## Screening crystals of space group Pbca for a given band gap

We search 8 crystals of space group Pbca for a band gap of 1.09 eV, allowing 0.20 eV. The band gap of each candidate is computed separately with PBEsol in GPAW.

We start from the mean atomic mass of each candidate, already available and shown below.

```
candidate  mean atomic mass (u)
SnO2                       50.2
ZnSeO3                     38.5
TiO2                       26.6
PdS2                       56.8
ZnBi                      137.2
SiO2                       20.0
CoSbS                      70.9
GeO2                       34.9
```

In earlier results for crystals of space group Pbca, the mean atomic mass and the band gap mostly moved in opposite directions, with a higher mean atomic mass matching a smaller band gap. This informs which candidate comes next. Starting with ZnSeO3, we obtain 4.04 eV. To bring the value down, the next candidate has a higher mean atomic mass. This is CoSbS at 70.9 u, giving 0.37 eV. The straight line through the last two results reaches the target at a mean atomic mass of about 64.5 u. Next is PdS2, whose mean atomic mass of 56.8 u is nearest, and the result is 0.00 eV. With PdS2, the result moved away from the target despite its mean atomic mass. The mean atomic mass is therefore not all that counts, and we continue. Since the value is below the target, we turn to SnO2, with a lower mean atomic mass of 50.2 u. It returns 1.23 eV. The result is close enough to 1.09 eV, and this crystal completes the search.